Here the goal is a minimum optical phonon frequency of 12.8 cm⁻¹, to within 3.0 cm⁻¹, and the candidates are 14 crystals that contain germanium. Using LDA in CP2K, we calculate them one at a time.

The mean atomic mass of every candidate is already known:

| candidate | structure | mean atomic mass (u) |
|---|---|---|
| GeSnSeS | P3m1 | 75.59 |
| Si5GeSn2 | P-42m | 56.31 |
| Ge3C | P-4m2 | 57.48 |
| AlGe2SbTe5 | P3m1 | 103.56 |
| Ge2SnS3 | Cm | 60.02 |
| Si2GeC | Pmm2 | 35.20 |
| ZnCu2GeSe4 | I-42m | 72.62 |
| LaGe2 | P6/mmm | 94.72 |
| Si4GeSn | I-4m2 | 50.61 |
| GeSn2C | Pmm2 | 80.52 |
| Si5Ge3Sn2 | R3m | 59.57 |
| Ge4TeSe3 | R3m | 81.88 |
| ZnGeN2 | R-3m | 41.51 |
| ZnGeTe2 | R-3m | 98.30 |

The choice is guided by a pattern seen earlier in crystals that contain germanium. Those whose mean atomic mass is higher mostly have a lower minimum optical phonon frequency.

1. We start with Ge4TeSe3, which comes out at 58.2 cm⁻¹.
2. The result is above the target, so we turn to a crystal with a higher mean atomic mass, namely ZnGeTe2 (98.30 u), which gives 44.5 cm⁻¹.
3. That is too high, so the next pick has a higher mean atomic mass: AlGe2SbTe5, at 103.56 u. It gives 12.5 cm⁻¹.

This crystal fits the target of 12.8 cm⁻¹, and the search ends here.